# The mean nearest-neighbour distance of crystals of three elements: locating a chosen value

One at a time, 15 crystals of three elements are calculated with PBEsol in the unnamed plane-wave code until one shows a mean nearest-neighbour distance of 2.16 Å, within 0.03 Å. Already known for each candidate is the mean atomic mass, given in the following table.

| candidate | mean atomic mass (u) |
|---|---|
| AlGa7Sb8 (P-4m2) | 93 |
| CrFeGe (P-62m) | 60 |
| Pd7RhMo (Fmm2) | 105 |
| Al3Ni2Ag (P4/mmm) | 51 |
| Ti2NbPt (Heusler) | 96 |
| Na2MoO4 (spinel) | 29 |
| KBiS2 (R-3m) | 78 |
| ZrHfN (Pmn2_1) | 95 |
| VMoC (P2/m) | 53 |
| In2Ni6C (Fm-3m) | 66 |
| ZrTiN2 (P2/m) | 42 |
| In3AsP2 (I-4m2) | 80 |
| HfTiSi2 (P4/mmm) | 71 |
| VFeNi6 (Cmmm) | 57 |
| TaW2Mo (F-43m) | 161 |

Among crystals of three elements, a higher mean atomic mass has mostly gone with a larger mean nearest-neighbour distance in earlier results, and this guides the search. Calculated first, Pd7RhMo gives 2.66 Å. Since the result is too high, the next candidate has a lower mean atomic mass. This is Al3Ni2Ag, at 51 u, and it gives 2.52 Å. Too high a result calls for a lower mean atomic mass, and Na2MoO4, with 29 u, gives 1.95 Å. By a linear estimate from the last two results, the target corresponds to a mean atomic mass of about 37 u. The closest remaining candidate, ZrTiN2 at 42 u, gives 2.17 Å. Since this is within the tolerance of the target value, this crystal is the one that was looked for, found after four runs.